**Crystals that contain vanadium: picking a crystal with the desired formation energy**

Among 12 crystals that contain vanadium, I looked for one with a formation energy of −1.53 eV/atom to within 0.08 eV/atom, running PBEsol in VASP 6.6.1 on one candidate after the other.

The table lists the mean nearest-neighbour distance for each candidate, as obtained in earlier calculations.

| candidate | mean nearest-neighbour distance (Å) |
|---|---|
| Sc7V (P-6m2) | 3.030 |
| BiVO4 (P-4m2) | 2.107 |
| Cs4VGaAs4 (I222) | 2.820 |
| VCr2O6 (Cmmm) | 1.883 |
| VW3Si7Ge (Cm) | 2.583 |
| NbVWS8 (Cm) | 2.189 |
| V3As2Se3 (P-62m) | 2.483 |
| Hf2TiVO8 (Cmm2) | 1.954 |
| V4CrN5 (I4/m) | 2.011 |
| VPt4 (I4/m) | 2.701 |
| V2W (cubic Laves) | 2.589 |
| NbVC (P3m1) | 2.076 |

Earlier results for crystals that contain vanadium show that those with a larger mean nearest-neighbour distance mostly have a higher formation energy. That guides the choice of the next candidate.

Starting with VW3Si7Ge, the calculated formation energy is −0.42 eV/atom. Too high. The next candidate is BiVO4, whose mean nearest-neighbour distance is smaller at 2.107 Å, and it gives −1.52 eV/atom. That result is within the tolerance of the target, so this is the crystal the search was after.